Objective: a maximum zone-centre phonon frequency without LO shift of 739.5 cm⁻¹ ± 20.0 cm⁻¹ among 9 crystals of space group C2/m. Method: SevenNet-0 in SevenNet 0.13.0, one candidate per run.

For each candidate, the mean nearest-neighbour distance from earlier calculations is as follows.

```
candidate   mean nearest-neighbour distance (Å)
Cr2WB3                                    2.002
MgSiO3                                    1.711
Mg2TaN3                                   2.147
Ni2PdPt                                   2.614
Mg4Te2SeS                                 2.778
AlGa2Cu3O6                                1.901
Bi4SbIO4                                  2.507
Lu4PClO4                                  2.295
TiTaNbO6                                  1.992
```

For crystals of space group C2/m, earlier results link a larger mean nearest-neighbour distance to a mostly lower maximum zone-centre phonon frequency without LO shift. The next candidate is chosen on that basis. First candidate: Mg4Te2SeS. Calculated maximum zone-centre phonon frequency without LO shift: 252.8 cm⁻¹. The result is too low. Mg2TaN3, with a smaller mean nearest-neighbour distance (2.147 Å), follows and gives 628.6 cm⁻¹. By a linear estimate the target corresponds to a mean nearest-neighbour distance of about 1.961 Å. The nearest remaining candidate, TiTaNbO6 (1.992 Å), gives 726.7 cm⁻¹. The search ends here with this crystal. Total: three runs.